**Screening films with (11-20) faces that contain tellurium for a wanted band gap**

Which of these 15 films with (11-20) faces that contain tellurium has a band gap of 0.940 eV, to within 0.100 eV? We work through them one at a time with PBEsol in the unnamed plane-wave code.

Before starting, it helps to have the mean nearest-neighbour distance of each candidate at hand. These values come from earlier calculations:

| candidate | crystal structure | film | mean nearest-neighbour distance (Å) |
|---|---|---|---|
| CdPb3Te4(11-20) | R-3m | 6.7 Å | 2.94 |
| Pb5Te3Se2(11-20) | R-3m | 6.7 Å | 2.92 |
| MgTe(11-20) | NiAs type | 10.5 Å | 2.85 |
| Sc6TeO12(11-20) | R-3 | 9.2 Å | 1.96 |
| ScTe(11-20) | NiAs type | 6.1 Å | 2.82 |
| Hg2TeSe(11-20) | P3m1 | 8.9 Å | 2.65 |
| Zn2Cd2TeS3(11-20) | P3m1 | 8.1 Å | 2.38 |
| PdTe2(11-20) | CdI2 type | 8.1 Å | 2.64 |
| GeSb2Te2Se2(11-20) | R-3m | 8.5 Å | 2.65 |
| HgZnTe2(11-20) | R3m | 11.1 Å | 2.65 |
| ZnHgTeSe(11-20) | P3m1 | 6.4 Å | 2.52 |
| ZnTe(11-20) | P6_422 | 5.0 Å | 2.58 |
| Mg2Zn3TeSe4(11-20) | R3m | 4.1 Å | 2.43 |
| CdTe(11-20) | wurtzite | 9.2 Å | 2.76 |
| Zn5Te2Se2S(11-20) | R3m | 4.1 Å | 2.39 |

A useful guide for films with (11-20) faces that contain tellurium: in earlier results, a larger mean nearest-neighbour distance mostly came with a smaller band gap. We choose candidates with this in mind.

For Hg2TeSe(11-20), the first candidate, the band gap is 0.757 eV. Too low. The next candidate is ZnTe(11-20), with a smaller mean nearest-neighbour distance of 2.58 Å, and it gives 1.023 eV. This is within the tolerance, so the search ends with this crystal after two runs.